Given 9 crystals of space group Cm, we look for one whose band gap equals 2.3 eV within 0.1 eV, calculating candidates one by one with HSE06@PBE in GPAW 26.7.0. The crystal structures were relaxed beforehand with r2SCAN. For all candidates, the mean atomic mass is available beforehand:

| candidate | mean atomic mass (u) |
|---|---|
| Zn3HgSe4 | 89.08 |
| Mg2Zn3CdTe2Se4 | 77.35 |
| Al4Ga2AsP5 | 39.76 |
| Al4SbP3 | 40.33 |
| Zn3HgTe2Se2 | 101.23 |
| Hf2Si2SO7 | 46.43 |
| Ge2PbTe2Se | 114.44 |
| Al3Ga2InN6 | 34.94 |
| MgZnGe2O6 | 33.09 |

Among crystals of space group Cm, a higher mean atomic mass mostly goes with a smaller band gap, according to earlier results. The search uses this rule. The first run concerns Al4SbP3 and gives 1.3 eV. The result falls short of the target. We therefore choose MgZnGe2O6, whose mean atomic mass is lower (33.09 u), and obtain 2.3 eV. This crystal is the one sought, and the search ends.